## Picking out one of the crystals that contain tin by its effective hole mass

Using GLLB-SC in GPAW, we calculate the effective hole mass of 11 crystals that contain tin one at a time until one reaches 0.6 mₑ, within 0.1 mₑ. PBE+D3(BJ) supplies the relaxed structures on which these calculations rest.

Previous calculations supply the minimum direct gap for all candidates, which the table shows.

| candidate | structure | minimum direct gap (eV) |
|---|---|---|
| TiSnSe2S2 | P3m1 | 0.79 |
| PtSnSe2S2 | C2/m | 1.18 |
| TiSn2SeS5 | P3m1 | 0.79 |
| Ca2SnPbF8 | P4mm | 5.54 |
| PtSnSeS3 | Pm | 1.25 |
| HfSnS4 | P3m1 | 2.56 |
| SnS2 | CdI2 type | 2.87 |
| ZrTiSn2S8 | P2 | 0.96 |
| PtSnS4 | C2/m | 1.67 |
| TiSn4S10 | P-3m1 | 1.31 |
| HfSn4S10 | P-3m1 | 2.56 |

For crystals that contain tin, earlier results link a larger minimum direct gap to a larger effective hole mass in most cases. We let this steer the search.

First we calculate HfSnS4, which gives an effective hole mass of 1.0 mₑ. Too high. A smaller minimum direct gap should help, so we try PtSnS4 (1.67 eV) and get 0.6 mₑ. With this crystal the search is complete after two runs, since it is the one we are looking for.